Among 11 crystals of space group P4/mmm that contain ruthenium, the task is to identify a crystal whose c-axis Drude plasma energy equals 7.179 eV within 0.100 eV. Each candidate in turn is calculated with PBE in VASP.

Earlier calculations give the volume per atom for each candidate, as shown in the following table.

```
candidate	volume per atom (Å³)
CoRu	12.200
Co2IrRu	12.408
NbCo2Ru	12.937
Ti2TaRu3	15.045
Ru2SiGe	13.341
NiCu2Ru	12.376
TaCo2Ru	12.982
NiRu	12.380
TaNbRu2	16.066
Al2RhRu	13.491
Ti2AlRu	15.355
```

For crystals of space group P4/mmm that contain ruthenium, it is known from earlier results that the volume per atom and the c-axis Drude plasma energy mostly move in opposite directions: those with a larger volume per atom tend to have a lower c-axis Drude plasma energy. This served as a guide in choosing.

1. As a starting point, Ti2AlRu is calculated, giving a c-axis Drude plasma energy of 2.967 eV.
2. Since the result lies below the target, the next candidate should have a smaller volume per atom. This is CoRu, with 12.200 Å³, and its calculation gives 7.528 eV.
3. The last two results define a straight line that reaches the target at a volume per atom of about 12.441 Å³. Of the candidates not yet calculated, Co2IrRu (12.408 Å³) is closest, and its result is 7.191 eV.

This crystal is therefore the one that was sought, found after three runs.